**Which biaxial strain in its plane gives BiSbTe2S (single layer) the electron affinity we want**

Take BiSbTe2S (single layer). Which biaxial strain in its plane gives it an electron affinity of 4.48 eV, to within 0.02 eV? We'll find out by running PBE in GPAW. We can't pick any setting we like. We can run at -1, -0.5, 0, +0.5 and +1 %, and only there.

Start with +1 %. It comes out at 4.58 eV. Too high at the extreme setting. So we can drop that end and look only the other way. 0 % is next. The result is 4.43 eV.

Draw a straight line through the last two runs. It hits the target at about +0.33 %. The nearest setting we can use is +0.5 %. There we get 4.51 eV. Between 0 % and +0.5 % there is nothing else to try. The target 4.48 eV lies between them, yet both results miss the tolerance. We report +0.5 %, with 4.51 eV, as the closest. A straight line between the two suggests +0.31 %.